**Crystals of space group R-3 screened for a target band gap**

The question is this. Which of 10 crystals of space group R-3 has a band gap of 1.5 eV, within 0.2 eV? The band gap is calculated for one candidate at a time, with PBEsol in GPAW. The formation energy of each candidate is known from earlier calculations. The values are listed below.

```
candidate   formation energy (eV/atom)
AlInSe3                         −0.642
CaMgGe2O6                       −2.290
Ba2SrRuSe6                      −1.040
AlInB2O6                        −2.447
AlInS3                          −0.848
La4Hf3O12                       −3.546
MnZnO3                          −1.609
Li2TaNbS6                       −0.987
AlInTe3                         −0.281
TlAgGe2O6                       −1.100
```

Among crystals of space group R-3, a higher formation energy mostly goes with a smaller band gap. We use this to guide the search.

A first calculation, for AlInTe3, gives a band gap of 0.0 eV. The value is too low. A lower formation energy is called for, so TlAgGe2O6 comes next (−1.100 eV/atom). The result is 0.4 eV. A straight line through the two latest results suggests a formation energy of about −3.352 eV/atom. Since La4Hf3O12 lies nearest, at −3.546 eV/atom, it is calculated next. The value is 4.2 eV. Drawing a straight line through the last two points, we expect the target at a formation energy of roughly −1.808 eV/atom. We take MnZnO3 (−1.609 eV/atom), the nearest remaining. The result is 1.5 eV. This is the crystal we were looking for.